### Target lattice parameter c: a search through crystals of space group Cmc2_1 that contain arsenic

Among 8 crystals of space group Cmc2_1 that contain arsenic, one with a lattice parameter c of 6.80 Å is sought. The tolerance is 0.02 Å. Calculations use GFN1-xTB in tblite and cover one candidate per run.

For each candidate, the mean atomic mass is already known. It is given below.

| candidate | mean atomic mass (u) |
|---|---|
| In3As2P | 87.5 |
| Al2GaAs3 | 58.1 |
| Ga4SbAs3 | 78.2 |
| In3AsP2 | 80.2 |
| B3AsP2 | 28.2 |
| Al3AsP2 | 36.3 |
| Ga2InAs3 | 79.8 |
| Al3As2P | 43.6 |

The choice of candidates relies on earlier results for crystals of space group Cmc2_1 that contain arsenic. There, the lattice parameter c mostly rises with the mean atomic mass. Those with a higher mean atomic mass mostly have a larger lattice parameter c. The first calculation is for Al2GaAs3. The result is 6.57 Å. The last result is too low. A crystal with a higher mean atomic mass is next. This is Ga4SbAs3, with a mean atomic mass of 78.2 u. It gives 6.81 Å. This crystal is the one sought. The search ends after two runs.